Question: at which biaxial strain in the (001) plane does the volume per atom of SnGeSiC (Cm) reach 18.13 Å³, within 0.03 Å³? We answer it with calculations using r2SCAN in VASP 6.6.1. The available settings are -0.75, 0, +0.75 and +1.5 %. There are no runs at any other setting.

At 0 %, the result is 18.34 Å³.

Current value: too high. The physics says that stretching a crystal usually gives it more volume, so the next setting is -0.75 %, and it yields 18.13 Å³. This lies within the tolerance of the target, and the search is done.